The question is which of 14 crystals that contain sodium has a mean nearest-neighbour distance of 1.77 Å, within 0.04 Å. We calculate the mean nearest-neighbour distance with PBE in GPAW, one candidate at a time. For each candidate the mean atomic mass is already available, as listed below.

```
candidate   structure  mean atomic mass (u)
Na3CaLaSe4      P-43m                 62.65
Na2Pt        P6_3/mmc                 80.35
NaLiAu2Te2      P-3m1                113.18
NaCu3Ru2S6       C2/m                 50.68
CsNaTa2O6      P4/mmm                 61.38
NaS2            I-42d                 29.04
NaAuTe         P4/nmm                115.85
NaLi3C4          Pmm2                 11.48
NaPd2O3          R-3m                 47.30
NaZrTiBiO6         Cm                 46.71
BaNaLi4Si2       Pmm2                 30.53
Na2BiSbSe4       Imma                 86.58
NaSi             C2/c                 25.54
NaZn3Al        P6/mmm                 49.22
```

Earlier results for crystals that contain sodium show that those with a higher mean atomic mass mostly have a larger mean nearest-neighbour distance. That gives us a way to choose the next candidate. The first candidate is CsNaTa2O6, which gives 2.18 Å. We're over the target, so the next candidate should have a lower mean atomic mass. NaS2 has 29.04 u, and it comes out at 2.35 Å. Against what the rule of thumb suggests, NaS2 takes us further from the target, which shows the mean atomic mass isn't the whole story. Since that's too high, we look for a lower mean atomic mass. For NaLi3C4 the mean atomic mass is 11.48 u, and the result is 1.79 Å. This result falls within the tolerance, which makes this crystal the one being looked for.